**Determination of the pressure at which CdTe (zinc blende) attains a specified Debye temperature**

A value of the pressure is sought for which CdTe (zinc blende) has a Debye temperature of 145.17 K, within 3.00 K. The Debye temperature is calculated with PBEsol using Quantum ESPRESSO 7.5. No settings other than 0, 1.5, 3 and 6 GPa are available for runs.

The first run, at 0 GPa, gives 160.17 K. The first run was made at an extreme of the available settings, and the value obtained was too high. Only the settings on one side therefore remain, and 1.5 GPa is taken next. It gives 156.16 K.

From a straight line through the two latest points, the target is expected at about 5.6 GPa. A run at 6 GPa, the nearest possible setting, gives 138.24 K. The last two runs, joined by a straight line, put the target at roughly 4.3 GPa. The run is made at 3 GPa, the nearest available setting, and gives 150.97 K. Between the neighbouring settings 3 GPa and 6 GPa no further setting is available, and the target of 145.17 K falls between their results. Neither result is within the tolerance. The best approximation is 150.97 K, obtained at 3 GPa. By interpolation along a straight line, the target would be reached at about 4.4 GPa.